In this example we have 10 crystals that contain selenium and want to find one whose minimum direct gap is 0.86 eV, within 0.05 eV. The minimum direct gap is calculated for one candidate at a time, using r2SCAN+D3(BJ) in VASP. It is important to know that the atomic positions and cell shapes came from an earlier relaxation with LDA. The table below gives the mean atomic mass of each candidate, a value we already know before the search begins.

```
candidate          mean atomic mass (u)
Zn6Te2SeS3 (P3m1)                  68.6
Zn4Te3Se (P-43m)                   90.4
Cd4Te3Se (P-43m)                  113.9
Mg4Te3Se (P-43m)                   69.9
Cu2Se (Pn-3m)                      68.7
Cd2TeSe (P3m1)                    107.8
Pb4Te3Se (P-43m)                  161.3
Mg6Te2SeS3 (P3m1)                  48.0
Ag2Se (Pn-3m)                      98.2
Cd6Te2SeS3 (P3m1)                  92.1
```

A helpful pattern comes from earlier results for crystals that contain selenium: when the mean atomic mass is higher, the minimum direct gap is mostly smaller. We use this to decide where to look.

A first calculation for Zn6Te2SeS3 gives 0.96 eV. Since the result is too high, the next candidate should have a higher mean atomic mass. Mg4Te3Se, at 69.9 u, gives 2.79 eV. Contrary to the rule, Mg4Te3Se takes us further from the target. Clearly the mean atomic mass alone does not decide the outcome, so we carry on. To bring the value down toward the target, we pick a crystal with a higher mean atomic mass, namely Cd4Te3Se with 113.9 u. It yields 1.17 eV. To bring the value down toward the target, we pick a crystal with a higher mean atomic mass, namely Pb4Te3Se with 161.3 u. It yields 0.83 eV. Since this result falls within the tolerance, we have found the crystal that matches 0.86 eV, after four runs.